This section determines, by G0W0@PBE calculations in ABINIT, the pressure for which the band gap of KF (rock salt) is 10.675 eV, within 0.050 eV. The structures used here had been relaxed previously with a separate method, r2SCAN. The admissible settings for a run are limited to 0, 2.5, 5, 7.5 and 10 GPa.

The initial run is made at 0 GPa and gives 9.888 eV. The value from the first run was too low, and that run already used an extreme setting. So the search can only go one way. 5 GPa comes next and gives 10.456 eV.

A linear estimate from the last two runs places the target near 6.9 GPa. The closest available setting is 7.5 GPa, which gives 10.685 eV. The result 10.685 eV at 7.5 GPa meets the target, and the search ends after three runs.